**Finding a target band gap among crystals that contain indium**

We look for a band gap of 1.0 eV, within 0.1 eV, among 9 crystals that contain indium. Each candidate is calculated in turn with r2SCAN+D3(BJ) in the unnamed plane-wave code.

Here are the volumes per atom of all candidates, taken from earlier calculations.

| candidate | structure | volume per atom (Å³) |
|---|---|---|
| Al3GaIn4S12 | R3 | 19.40 |
| InBiTe2S | R3m | 29.69 |
| AlGaIn2Se3S | P3m1 | 26.10 |
| InAs | zinc blende | 28.08 |
| Ga3In3TeSe5 | Cm | 28.02 |
| GaIn3O6 | R3 | 11.80 |
| Al2In2As3N | Amm2 | 21.45 |
| In4Se3S | P3m1 | 28.86 |
| GaInSb2 | R3m | 31.52 |

Among crystals that contain indium, a larger volume per atom has mostly gone with a smaller band gap in earlier results. The search uses this to pick candidates.

For AlGaIn2Se3S, the first candidate, the result is 1.4 eV. Since the value lies above the target, we take In4Se3S, whose volume per atom is larger at 28.86 Å³. Its result is 0.9 eV. Since this lies within the tolerance, the search ends with this crystal.